For GaSb (wurtzite), the lattice parameter a depends on the share of Ga replaced by Ge. The aim is to find the setting that gives 4.408 Å within a tolerance of 0.004 Å, and PET-OMat-S calculations in UPET 0.3.1 are used for this. Only a limited set of settings is available for the calculations, namely 0, 5.56, 12.5 and 25 %.

A first run is made at 25 %, and a value of 4.496 Å is obtained.
The first run is made at an extreme setting and yields a value that is too high. The remaining settings all lie on one side of it, so 12.5 % is chosen next. The result is 4.419 Å.
The target has been approached but not reached. Continuing in the same direction, 5.56 % is chosen, and 4.399 Å is obtained.
The target 4.408 Å lies between the results for the neighbouring settings 5.56 % and 12.5 %, but neither result falls within the tolerance. The closest is obtained with 5.56 %, namely 4.399 Å. A straight line between the two results reaches the target at about 8.7 %.